Among 11 crystals of space group P6/mmm, one is sought whose Debye temperature equals 610.84 K within 20.00 K. The candidates are calculated one after the other with PET-OMAD-S in UPET. For each candidate, the mean nearest-neighbour distance has already been calculated. The values are as follows.

```json
[
  {"candidate": "LaCu5", "mean nearest-neighbour distance (Å)": 2.576},
  {"candidate": "CdCu5", "mean nearest-neighbour distance (Å)": 2.482},
  {"candidate": "Hf3AlB8", "mean nearest-neighbour distance (Å)": 2.008},
  {"candidate": "Hf3TiB8", "mean nearest-neighbour distance (Å)": 2.005},
  {"candidate": "BaSi2", "mean nearest-neighbour distance (Å)": 2.734},
  {"candidate": "HfBe5", "mean nearest-neighbour distance (Å)": 2.227},
  {"candidate": "NaZn2", "mean nearest-neighbour distance (Å)": 2.744},
  {"candidate": "SrIn2", "mean nearest-neighbour distance (Å)": 3.109},
  {"candidate": "SrZn3Cu2", "mean nearest-neighbour distance (Å)": 2.638},
  {"candidate": "HfAl3B8", "mean nearest-neighbour distance (Å)": 1.952},
  {"candidate": "Sn", "mean nearest-neighbour distance (Å)": 3.005}
]
```

The choice is guided by earlier results for crystals of space group P6/mmm: where the mean nearest-neighbour distance is larger, the Debye temperature mostly takes a smaller value. The search begins with SrZn3Cu2. Its Debye temperature is calculated to be 295.17 K. As the value falls short of the target, the next candidate should have a smaller mean nearest-neighbour distance. This is Hf3TiB8, at 2.005 Å, which gives 720.56 K. The last two results, joined by a straight line, point to a mean nearest-neighbour distance of about 2.168 Å. The nearest candidate left is HfBe5 (2.227 Å), which gives 622.55 K. The search is thus complete: this crystal meets the requirement within the tolerance.